At which biaxial strain in the (110) plane does the strain normal to the plane of Ba2ZrRuO6 (P4/mmm) reach -0.59 %, within 0.10 %? Calculations with r2SCAN in the unnamed plane-wave code are used to find out. The accessible settings are limited to -1.5, -0.75, +0.75 and +1.5 %.

The first run, at +1.5 %, gives -1.07 %. So far the result is too low. It is known that a crystal that is stretched in a plane usually gets thinner across it. The search therefore moves to +0.75 %, which gives -0.54 %. This is within the tolerance, and the search ends. By interpolation between the runs, the value of exactly -0.59 % falls at about +0.821 %.